Using PET-OMat-S in UPET, we look for a crystal with a longitudinal speed of sound of 6.2 km/s, within 0.1 km/s, among 14 crystals that contain nitrogen. The candidates are calculated one by one. The table below lists the mean atomic mass of each candidate, which is already known.

```
candidate      structure  mean atomic mass (u)
NaTiBrN              R3m                    41
Al3In2BN6             P1                    34
HfTa2N3            P-6m2                    97
Mg4MoN4            P-43m                    28
Nb3AlC2N2             Cm                    45
HfMoCN              P3m1                    75
Mg3ZnSi2Ge2N8         P1                    28
TaCrN2             P-6m2                    65
Hf4CN2            I4/mmm                   108
Ta3GeN              Cmcm                   126
ZrNbCN              Pmm2                    53
YAlIn2N4            C2/m                    50
TaNb3N4            P-6m2                    64
Hf2RuN3           I4/mmm                    83
```

Among crystals that contain nitrogen, earlier results show the longitudinal speed of sound mostly falling as the mean atomic mass rises: a higher mean atomic mass usually means a lower longitudinal speed of sound. This guides the search.

We start with NaTiBrN. Its longitudinal speed of sound is 5.3 km/s.

The value is too low, so we choose Mg4MoN4, which has a lower mean atomic mass of 28 u. The calculation gives 8.1 km/s.

A straight line through the last two results puts the target at a mean atomic mass of about 37 u. Of the remaining candidates, Al3In2BN6 (34 u) comes nearest, and it gives 8.1 km/s.

This is where the search stops without a match. Going by the results so far and the rule we used to pick candidates, the crystal we want should have a mean atomic mass between 34 u and 41 u. None of the untried candidates falls in that window. The closest we got was NaTiBrN, with 5.3 km/s.